Finding the biaxial strain in the (100) plane that gives Cu2AgSn (Amm2) a wanted strain normal to the plane

The aim is to find the biaxial strain in the (100) plane at which Cu2AgSn (Amm2) has a strain normal to the plane of 1.674 %, to within 0.200 %. Runs are made with PBEsol in VASP. The available settings are -1.5, -0.75, +0.75 and +1.5 %. Runs at other values are not possible.

Starting at +0.75 %, the value comes out as -0.794 %.
The value so far is too low. Since a crystal that is stretched in a plane usually gets thinner across it, the next setting should lie on the side that corrects this, so the next run uses -0.75 %. It gives 0.793 %.
A linear estimate through the two latest runs points to about -1.58 %. Taking the nearest setting, -1.5 %, we obtain 1.646 %.
That is close enough to the target 1.674 %, and the search ends after three runs.